We are looking for a density of 8.61 g/cm³, within 0.20 g/cm³, among 11 crystals of space group Pmn2_1. The density is calculated for one crystal at a time, with PBE in CP2K 2026.2.

Each candidate's mean atomic mass is known in advance and listed here.

<table>
<tr><th>candidate</th><th>mean atomic mass (u)</th></tr>
<tr><td>TaNiSi2</td><td>74</td></tr>
<tr><td>TiGeO4</td><td>31</td></tr>
<tr><td>NiRuGe2</td><td>76</td></tr>
<tr><td>ZrGeO4</td><td>38</td></tr>
<tr><td>Ca6AsPN2</td><td>37</td></tr>
<tr><td>LaTaO4</td><td>64</td></tr>
<tr><td>HfTiSi2</td><td>71</td></tr>
<tr><td>HfGeO4</td><td>53</td></tr>
<tr><td>Ge2SnPb</td><td>118</td></tr>
<tr><td>CuAuGe2</td><td>101</td></tr>
<tr><td>TiCoGe2</td><td>63</td></tr>
</table>

Earlier results for crystals of space group Pmn2_1 show that those with a higher mean atomic mass mostly have a higher density. We use this to guide the choice.

As a first try we take TiCoGe2. The calculated density is 7.14 g/cm³.

This is too low, so a crystal with a higher mean atomic mass is chosen next: NiRuGe2, with a mean atomic mass of 76 u. It gives 8.63 g/cm³.

This crystal meets the target, and we have found it after two runs.